**Share of Ge replaced by Zr as a means of setting the density of SiGe3O8 (P2/m)**

At what share of Ge replaced by Zr does the density of SiGe3O8 (P2/m) reach 5.1 g/cm³, within 0.1 g/cm³? We answer this with r2SCAN calculations in VASP. Runs are limited to 0, 33.3, 66.7 and 100 %, and no intermediate settings are available.

At 33.3 %, the starting point, the result is 5.5 g/cm³.

This is too high, and a single run does not show which way to go, so a second run is made at 66.7 %. It gives 5.3 g/cm³.

Since the last step moved toward the target but fell short, the next setting is 100 %, further along. The result is 5.1 g/cm³.

The target value is thus reached within the tolerance, and the search ends at this point.